### Search over biaxial strain in the (001) plane for a target density of FeNiB2 (Pmc2_1)

The target was a density of 7.31 g/cm³ for FeNiB2 (Pmc2_1), with a tolerance of 0.01 g/cm³, and the setting to find was the biaxial strain in the (001) plane. All runs used PBEsol in VASP 6.6.1. Only the settings 0, +0.75, +1.5 and +2.25 % were available for runs, so I could not check anything in between.

The starting point was 0 %, and the run there gave 7.36 g/cm³. The result so far was too high, and stretching a crystal usually lowers its density. That pointed to +0.75 % as the next setting, which gave 7.31 g/cm³. The result was within the tolerance, which ended the search after two runs.